At which biaxial strain in its plane does the film height of WTeSe (single layer) reach 3.456 Å, within 0.006 Å? We answer this with PBEsol calculations in VASP. The setting must come from the list 0, +1.2, +2.4 and +4.8 %, as these are the only values at which a run is possible.

The first run, at 0 %, gives 3.492 Å. With the first run at the outermost setting and its value too high, all remaining settings lie on a single side. The calculation therefore continues with +1.2 %, which yields 3.459 Å. With this value inside the tolerance, the search stops. It takes two runs in all.